**Screening crystals of space group P3m1 by volume per atom**

We search among 10 crystals of space group P3m1 for one with a volume per atom of 33.07 Å³ within 0.70 Å³, computing one candidate after the other with PBEsol in VASP.

We start from the known mean atomic mass of all candidates:

| candidate | mean atomic mass (u) |
|---|---|
| SiGe4Pb3 | 118 |
| Al5GaP2N4 | 27 |
| Al4Tl4Sb3AsP4 | 93 |
| ZrHfRuPb3O9 | 76 |
| Si2GeSn2Pb | 96 |
| HfCrCN | 64 |
| Co7Rh3 | 72 |
| Cd3Hg3Te5Se | 138 |
| Al2GaB3N6 | 20 |
| AlGa5In2P8 | 53 |

Among crystals of space group P3m1, a higher mean atomic mass mostly goes with a larger volume per atom, according to earlier results. This guides our choice of candidates. The first candidate is Al2GaB3N6, and its volume per atom comes out as 8.32 Å³. The result falls short of the target. Next comes Cd3Hg3Te5Se, whose mean atomic mass is higher at 138 u, and it yields 33.44 Å³. This meets the target 33.07 Å³, so this crystal is the one we look for. The search ends after two runs.